## ZrPbBr6 (single layer) and the biaxial strain in its plane needed for a target ionisation energy

At which biaxial strain in its plane does the ionisation energy of ZrPbBr6 (single layer) reach 7.227 eV, within 0.010 eV? Calculations with r2SCAN in GPAW 26.7.0 answer this. Only the settings -3, -1.5, 0, +1.5 and +3 % are available for calculation.

Starting at 0 %, we get 7.292 eV. We are above the target but cannot yet tell which way to move, so the next run uses −3 % and returns 7.144 eV. Drawing a straight line through the two latest points puts the target near −1.3 %. At −1.5 %, the nearest setting we can use, the value is 7.220 eV. The value falls inside the tolerance around the target, which ends the search after three runs.